**How the biaxial strain in the (100) plane must be set to reach the wanted mean nearest-neighbour distance in SiS2 (Ibam)**

Task: determine the biaxial strain in the (100) plane for which the mean nearest-neighbour distance of SiS2 (Ibam) equals 2.147 Å to within 0.001 Å, using PBE+D3(BJ) calculations in Quantum ESPRESSO. Only -2.4, -1.2, 0, +1.2 and +2.4 % may be used as settings for the runs.

At −1.2 % the result is 2.137 Å.
The value so far is too low. Since stretching a crystal usually moves its atoms apart, the next setting to try is 0 %, which gives 2.141 Å.
Right direction, but not far enough. The next run, at +1.2 %, gives 2.146 Å.
The result agrees with the target of 2.147 Å within the tolerance, so no further runs are needed.

Below is a summary of every run, listed in the order in which it was done.

```
strain (%)	mean nearest-neighbour distance (Å)
-1.2	2.137
0	2.141
1.2	2.146
```